Pressure as a control parameter for the change in volume per atom of Ba2TiSnO6 (Pmm2)

Calculations with PBE in VASP are used to locate the pressure at which Ba2TiSnO6 (Pmm2) has a change in volume per atom of −6.910 %, within 0.300 %. Calculations are available only at 3, 6, 9 and 12 GPa.

Beginning at 12 GPa, the calculation returns −7.540 %.

A value that is too low at the extreme setting of the range leaves only one direction open. The search continued with 6 GPa and obtained −4.220 %.

The runs at 6 GPa and 12 GPa fall on either side of the target. A run at 9 GPa, between the two, gives −5.967 %.

The neighbouring settings 9 GPa and 12 GPa give results on either side of −6.910 %, both outside the tolerance. No setting in the search satisfies it. The best available is 12 GPa, with −7.540 %, while a linear estimate puts the target at about 10.8 GPa.